The task is to find the biaxial strain in the (100) plane that gives CdSn2PbS4 (C2/m) a volume per atom of 22.258 Å³ within 0.020 Å³. Each run is an LDA calculation in CP2K 2026.2. Runs are restricted to the following settings: -2.25, -1.5, -0.75 and 0 %.

I started at 0 %, which gives 22.691 Å³.

So far the value is too high. The next setting follows from the fact that stretching a crystal usually gives it more volume, which points to −1.5 %. Its result is 22.399 Å³.

From the last two runs, a linear estimate lands at about −2.22 %. At −2.25 %, the closest setting available, the result is 22.253 Å³.

The value is acceptably close to 22.258 Å³, so no further runs are needed.